For SrTi2PbO6 (Fm-3m), at which strain along [111] under uniaxial stress does the uniaxial stress come to 2.050 GPa within 0.400 GPa? This is settled by PET-OMAD-S calculations in UPET 0.3.1. Worth bearing in mind that runs are limited to -1.5, -0.75, +0.75 and +1.5 %.

We begin at −0.75 %, which gives −1.929 GPa. +0.75 % was chosen next because more stretching needs more tensile stress and the last value was too low. It comes out at 1.950 GPa. Inside the tolerance, so no further runs are needed. Two runs in all.